Setting the pressure to get the target lattice parameter b for TiSi2 (Fddd)

My goal was a lattice parameter b of 7.9617 Å for TiSi2 (Fddd), within 0.0100 Å, by adjusting the pressure. I did the calculations in UPET 0.3.1 at the PET-MAD-S 1.6 level. Any run I do has to be at one of 0, 3, 6 and 12 GPa, as no other settings are possible.

Starting at 3 GPa, I got a value of 8.1395 Å. The value so far was too high. Since pressure usually shortens the lattice parameters, I knew which side to go to, and the next run at 12 GPa gave 7.9591 Å. This is close enough to 7.9617 Å, and the search ended with that run.